At which strain along [100] under uniaxial stress does the minimum optical phonon frequency of ZrTiCN (P4/mmm) come to 204 cm⁻¹, within 2 cm⁻¹? Calculations with r2SCAN in VASP answer this. The available settings are limited to -1.5, 0, +1.5 and +3 %, and no runs are possible between or beyond them.

We start at 0 %, which gives 228 cm⁻¹. This is too high, and one run alone does not show which way to go, so a second run is made at −1.5 %. It gives 235 cm⁻¹.

Since the last step made things worse, the next run is at +3 %, on the opposite side. The result is 205 cm⁻¹. That result is close enough to 204 cm⁻¹, and the search stops.

All of the runs described above appear in the table below, listed in order of execution.

| strain (%) | min. optical phonon at Γ (cm⁻¹) |
|---|---|
| 0 | 228 |
| −1.5 | 235 |
| 3 | 205 |